# Searching crystals of space group Cm for a desired Debye temperature

Our target is a Debye temperature of 536.5 K, within 20.0 K, among 12 crystals of space group Cm. Candidates are calculated one at a time with PET-MAD-S 1.6 in UPET.

We start from the mean nearest-neighbour distance values of the candidates, which earlier calculations have already provided.

| candidate | mean nearest-neighbour distance (Å) |
|---|---|
| ZrHf5C3N3 | 2.2833 |
| Ta3NbAs2P2 | 2.5527 |
| AlGa3Bi3P | 2.5644 |
| ZrHf3Si4C8 | 1.9567 |
| Al4Cd2Se5S3 | 2.4987 |
| Cd3HgPb2Te4Se2 | 2.7761 |
| MgZnHg6Se2S6 | 2.4866 |
| TaVCN | 2.1285 |
| Zn2CdHgS4 | 2.3861 |
| Hf4TaNb2C7 | 2.2546 |
| Nb2AsP | 2.5560 |
| Hf2Ti2CN3 | 2.1808 |

We are guided by earlier results for crystals of space group Cm, in which a larger mean nearest-neighbour distance mostly came with a lower Debye temperature.

1. Calculating TaVCN first, we find a Debye temperature of 643.7 K.
2. This is too high, so we turn to a crystal with a larger mean nearest-neighbour distance: ZrHf5C3N3, whose mean nearest-neighbour distance is 2.2833 Å. It gives 524.9 K.

The search ends with ZrHf5C3N3, which gives 524.9 K and so meets the target after two runs.